The task: find the strain along [001] under uniaxial stress at which BaSnO3 (cubic perovskite) has a band gap of 2.78 eV, give or take 0.01 eV. Each trial is a PBE0@PBE calculation run in GPAW 26.7.0. A relaxation with PBE provided the crystal structures for these calculations. For this exercise, a calculation can be done at -1.5, -1, -0.5 and 0 %, but not in between or beyond these values.

The first run, at 0 %, gives 2.71 eV. We began at one end of the range and got a value below the target. The search can only continue in one direction now. Trying -1 % gives 2.78 eV. The result falls within the tolerance, so the search is finished after two runs.